For NaBeSb (P6_3/mmc), the biaxial strain in the (0001) plane is sought at which the band gap equals 0.709 eV to within 0.009 eV. The calculations use WC in FLEUR MaX-R8.1. The structures used were those relaxed previously with PBEsol, a separate method. Runs can be carried out at the following settings only: -2.4, -1.6, -0.8 and 0 %.

At 0 %, the first calculation yields 0.897 eV. The first value, obtained at the extreme setting, exceeds the target. Only one side is left open, and the next run, with −1.6 %, gives 0.775 eV. Drawing a straight line through the last two results places the target at about −2.47 %. The run is made at −2.4 %, the nearest setting, and gives 0.710 eV. This value meets the tolerance, and no further runs are needed.